To find the biaxial strain in the (001) plane that brings the strain normal to the plane of PbZrO3 (Amm2) to -1.747 % (within 0.200 %), I ran a series of PBE calculations in Quantum ESPRESSO. I can only run the calculations at -2.4, -1.2, +1.2 and +2.4 %, so the answer has to come from one of those settings.

I started at -1.2 % and got 1.142 %.

The current value is too high. I went to +2.4 % because a crystal that is stretched in a plane usually gets thinner across it, and that run returned -2.118 %.

The results at -1.2 % and +2.4 % are on either side of the target, so I picked +1.2 % in between and got -1.077 %.

Between the neighbouring settings +1.2 % and +2.4 %, the result crosses -1.747 %, yet both miss the tolerance. The best I have is +2.4 %, at -2.118 %. If you draw a straight line between the two, it reaches -1.747 % at about +2.0 %.